Here the question was which of 8 crystals that contain germanium reaches an effective electron mass of 0.197 mₑ, to within 0.010 mₑ. The candidates were done one after another with PBE in GPAW 26.7.0.

The table below lists the minimum direct gap for each candidate, as known from earlier calculations.

| candidate | structure | minimum direct gap (eV) |
|---|---|---|
| Zn2GeO3 | P3m1 | 1.01 |
| HfGeO4 | Pnc2 | 2.92 |
| Si9Ge5 | Cm | 0.94 |
| ZrHfGe2O8 | P2 | 3.39 |
| InCuGeS4 | I-4 | 1.09 |
| Ge5Te3SeS | Cm | 0.65 |
| Ti2Pt2SiGe | R3m | 1.19 |
| Si2GeSnO8 | Cmm2 | 2.11 |

For crystals that contain germanium, earlier results suggest a trend: the minimum direct gap and the effective electron mass tend to rise together, so those with a larger minimum direct gap mostly have a larger effective electron mass. This guides which one to pick.

For the first run I took ZrHfGe2O8, and the result is 0.644 mₑ. The value is too high. Going to a smaller minimum direct gap leads to Si9Ge5 at 0.94 eV, which gives 0.257 mₑ. That is too high, so the next candidate should have a smaller minimum direct gap: Ge5Te3SeS, with a minimum direct gap of 0.65 eV. It gives 0.194 mₑ. This crystal is the answer, since its result is within the tolerance of the target.